Finding the biaxial strain in the (0001) plane at which Mn2TeSe (P-6m2) reaches a chosen in-plane stress

The aim here is to find the biaxial strain in the (0001) plane at which the in-plane stress of Mn2TeSe (P-6m2) reaches 0.966 GPa, within 0.100 GPa. This is done with calculations using PBE in GPAW 26.7.0. No settings other than -1.6, -0.8, +0.8 and +1.6 % can be used in the calculations.

The first run, at +0.8 %, gives 0.683 GPa.

At this stage the value is too low. Since more stretching needs more tensile stress, the search moved to +1.6 %, and the calculation there gave 1.348 GPa.

No setting gives a result within the tolerance. The settings +0.8 % and +1.6 % are next to each other, and the target of 0.966 GPa falls between their results. Of the two, +0.8 % comes closest with 0.683 GPa, and a linear interpolation places the target at roughly +1.14 %.